Among 11 elemental crystals, we look for a Fermi velocity of 14.29 ×10⁵ m/s, within 0.40 ×10⁵ m/s. Calculations with RPBE in GPAW 26.7.0 test the candidates one after another.

From earlier calculations, we already have the mean nearest-neighbour distance for each candidate:

| candidate | structure | mean nearest-neighbour distance (Å) |
|---|---|---|
| Ni | fcc | 2.5053 |
| Sb | Pm-3m | 3.1359 |
| Ru | bcc | 2.6554 |
| Sb | bcc | 3.2998 |
| In | I4/mmm | 3.3947 |
| Ru | fcc | 2.7048 |
| W | bcc | 2.7668 |
| Pt | fcc | 2.8215 |
| Co | fcc | 2.5178 |
| Mg | hcp | 3.2035 |
| Nb | bcc | 2.8767 |

A rule from earlier results applies to elemental crystals. Those with a larger mean nearest-neighbour distance mostly have a higher Fermi velocity. So the mean nearest-neighbour distance guides the choice.

First up: W, with a Fermi velocity of 7.89 ×10⁵ m/s. Below target, so the search turns to a larger mean nearest-neighbour distance. Mg has 3.2035 Å and gives 9.32 ×10⁵ m/s. That is too low. So a crystal with a larger mean nearest-neighbour distance comes next: In, whose mean nearest-neighbour distance is 3.3947 Å. It gives 14.02 ×10⁵ m/s. That is close enough to 14.29 ×10⁵ m/s. The search ends after three runs.